Aim: find which of 17 crystals of three elements reaches a density of 5.38 g/cm³, give or take 0.20 g/cm³. Method WC, program SIESTA, one crystal at a time. The mean atomic mass is already known for every candidate:

```
candidate     structure  mean atomic mass (u)
AlGa7Au4           Amm2                   109
Sc3InN4            R-3m                    38
NbBO4          I4_1/amd                    28
HfVF6             Fm-3m                    43
SnPb5S6            C2/m                   112
Sr2Pt3O8           R-3m                    68
KNbO3              P4mm                    36
NbWO5              Amm2                    51
CaMg2Sb2          P-3m1                    66
Ge2SiN4             R3m                    33
SnPb3O            Pm-3m                   151
Cd4TeS3            Pmm2                    84
HgCdSe2             R3m                   118
MoSnS4             Imma                    57
HfTiO4            I-4m2                    48
VFeSb      half-Heusler                    76
SnSO             P4/nmm                    56
```

In earlier results for crystals of three elements, mean atomic masses and densities mostly rise together, a higher mean atomic mass with a higher density. That guides which candidate I try.

1. First candidate: Sr2Pt3O8. Its density comes out as 7.96 g/cm³.
2. Above target, so I go to NbBO4, with a lower mean atomic mass of 28 u, and get 5.22 g/cm³.

This is the crystal I was looking for, and the search ends after two runs.